To identify which of 12 crystals of space group P3m1 has a density of 4.9 g/cm³ within 0.2 g/cm³, we calculate the candidates one at a time with PBEsol in VASP. For every candidate, the mean atomic mass is already known and appears in the following table.

```
candidate,mean atomic mass (u)
Hg6Te5Se,160.0
TaNbN,96.0
MgZnCu2O4,35.1
GaB2As2P,45.4
CuAgSn3,105.5
Ti4WCN4,44.3
ScBP2,29.4
Ca2SbCl,59.3
B6As3P2N,30.5
Zr3HfAlInN2,77.7
TiWSi,86.6
NbVCO,43.0
```

Earlier results for crystals of space group P3m1 show that those with a higher mean atomic mass mostly have a higher density, and this trend guides the choice among the candidates.

We start with B6As3P2N, whose density comes out at 4.3 g/cm³. This is too low, so we turn to a crystal with a higher mean atomic mass: NbVCO, with 43.0 u, gives 7.2 g/cm³. A linear estimate from the last two points suggests a mean atomic mass near 33.1 u. The closest remaining candidate is MgZnCu2O4, at 35.1 u, giving 5.1 g/cm³. This crystal therefore matches the target of 4.9 g/cm³, and the search stops after three runs.